# The maximum zone-centre phonon frequency without LO shift across crystals that contain ruthenium: finding a match to a target

We have 14 crystals that contain ruthenium and want one with a maximum zone-centre phonon frequency without LO shift of 658 cm⁻¹, give or take 20 cm⁻¹. The maximum zone-centre phonon frequency without LO shift is obtained from MACE-MPA-0 calculations in MACE, for one candidate after another.

We already have the mean atomic mass for all candidates. These values are listed here.

| candidate | structure | mean atomic mass (u) |
|---|---|---|
| VIrRuGe | P4mm | 104.22 |
| Nb2FeRu | P4/mmm | 85.68 |
| Sr2ZrRuO6 | C2/m | 46.35 |
| NiPtRuSi6 | P3m1 | 58.15 |
| KLaRu2Se6 | P4/mmm | 85.40 |
| Ba2AlRuO6 | Fm-3m | 49.87 |
| BaCaRuO4 | I4mm | 48.92 |
| Fe2PtRu | P4/mmm | 101.96 |
| Cu3Ru | P-6m2 | 72.93 |
| Zr3HfRu2N6 | P-3m1 | 61.53 |
| RuBiO3 | R3m | 71.61 |
| Ni3RuSi3Ge | R3 | 54.25 |
| Co2RuMo | P4/mmm | 78.72 |
| Co2PdRu2Si10 | R3m | 47.15 |

The choice is guided by what earlier results show for crystals that contain ruthenium, namely that a higher mean atomic mass mostly comes with a lower maximum zone-centre phonon frequency without LO shift.

Our first choice is Cu3Ru. Its maximum zone-centre phonon frequency without LO shift is 224 cm⁻¹. To bring the value up, we pick Sr2ZrRuO6, whose mean atomic mass of 46.35 u is lower. This yields 715 cm⁻¹. From a straight line through the last two results, the target should lie at a mean atomic mass of about 49.44 u. Among the remaining crystals, Ba2AlRuO6 is closest with 49.87 u. Its result is 649 cm⁻¹. The search is therefore over: this crystal meets the requirement.